Among 13 crystals of space group P-43m, we seek a crystal whose maximum zone-centre phonon frequency without LO shift equals 730.48 cm⁻¹ to within 20.00 cm⁻¹. Candidates are calculated one after the other with PBEsol, using Quantum ESPRESSO 7.5. Values of the volume per atom are available for every candidate from prior calculations. They are given in the table.

| candidate | volume per atom (Å³) |
|---|---|
| Ga4AsN3 | 13.819 |
| Ti4PdPt3Ge4 | 17.187 |
| Zr3HfO8 | 10.944 |
| Al4AsN3 | 13.021 |
| Ga3InP4 | 21.371 |
| VCu3Te4 | 24.497 |
| Si3P4 | 18.165 |
| LiPF4 | 13.561 |
| B4AsN3 | 7.684 |
| NbAu3Se4 | 26.857 |
| Zn4Te3S | 25.555 |
| In4AsN3 | 18.122 |
| VCu3Se4 | 20.796 |

Among crystals of space group P-43m, a larger volume per atom has mostly gone with a lower maximum zone-centre phonon frequency without LO shift in earlier results, and the choice is made accordingly. Starting with VCu3Te4, one obtains 287.80 cm⁻¹. The value lies below the target. Choosing a smaller volume per atom, the next candidate is Ga4AsN3 at 13.819 Å³, giving 519.87 cm⁻¹. Too low a result calls for a smaller volume per atom. The candidate B4AsN3, at 7.684 Å³, gives 1139.05 cm⁻¹. The last two results, connected by a straight line, point to a volume per atom of about 11.732 Å³. The next candidate is therefore Zr3HfO8, whose volume per atom of 10.944 Å³ is closest. Its result is 716.69 cm⁻¹. The crystal sought has thereby been found, after four runs in total.